This page records a search among 14 crystals of space group R3m that contain arsenic for an elastic constant C44 of 24.82 GPa (tolerance 0.60 GPa). Calculations were done one by one with PET-MAD-S 1.6 in UPET 0.3.1. The table below gives the volume per atom of each candidate, taken from earlier calculations.

```
candidate    volume per atom (Å³)
GaInSbAs                     28.8
Ga4InAs4N                    21.2
Al8Bi4AsP3                   26.3
Al4As3P                      22.3
Ga4SbAs4N                    21.7
Al4InAs3P2                   23.0
InBBiAs                      24.6
InBAsN                       14.8
In4SbAs2P                    29.2
GaIn6Sb2As5                  29.4
Al7As5P2                     22.2
AlGa4As5                     22.8
GaIn6As5N2                   23.6
Ga5As2P2N                    19.3
```

I chose the next candidate using a trend from earlier results for crystals of space group R3m that contain arsenic: where the volume per atom is larger, the elastic constant C44 is mostly lower.

1. I began with InBAsN and got 31.58 GPa.
2. Since the result is above the target, I picked Ga5As2P2N, with a larger volume per atom of 19.3 Å³. Its result is 44.91 GPa.
3. The result for Ga5As2P2N moved away from the target, against the rule of thumb, so volume per atom is not all that counts. I continued the search. To bring the value down I chose GaIn6Sb2As5, with a larger volume per atom (29.4 Å³). It gives 21.77 GPa.
4. Linear estimate: volume per atom of about 28.1 Å³. Nearest candidate left: GaInSbAs (28.8 Å³), result 24.86 GPa.

This crystal is the match, and the search is finished after four runs.